**A target volume per atom among crystals that contain titanium**

The target is a volume per atom of 16.3 Å³, within 0.2 Å³. The candidates are 10 crystals that contain titanium. Each is calculated in turn with HISS in the unnamed plane-wave code. The mean atomic mass is known for all candidates. The table gives it.

```
candidate,structure,mean atomic mass (u)
Ti2VC3,Immm,30.5
Ti2Mo2SiGe,P4mm,64.7
Hf2TiN,Cmmm,104.7
TiSi,NiAs type,38.0
Ti3NO2,P-3m1,31.6
Ti3Cu2W,P4/mmm,75.8
TiB,I4_1/amd,29.3
TiZn2GeO6,R3,34.7
Ti5Cu3,P4/mmm,53.7
Ti2NbMoN2,Imm2,52.1
```

We limit the rule to crystals that contain titanium. For these, earlier results show that a higher mean atomic mass mostly means a larger volume per atom. The next candidate is chosen accordingly. We start with Ti3Cu2W. The result is 15.0 Å³. The value falls short of the target. We pick a higher mean atomic mass. Hf2TiN has 104.7 u and yields 16.3 Å³. This crystal meets the target of 16.3 Å³. The search stops here.